**Biaxial strain in the (0001) plane as a control on the strain normal to the plane of AlBN2 (R3m)**

For AlBN2 (R3m), we search for the biaxial strain in the (0001) plane that yields a strain normal to the plane of 0.27 % within 0.03 %, running PBE calculations in CP2K. Runs are available at -1, -0.5, +0.5 and +1 % and at no other settings.

At -0.5 %, the first calculation yields 0.13 %. The current result is too low, and a crystal that is stretched in a plane usually gets thinner across it. The next run therefore uses -1 % and yields 0.27 %. This is within the tolerance of the target value, so the search ends.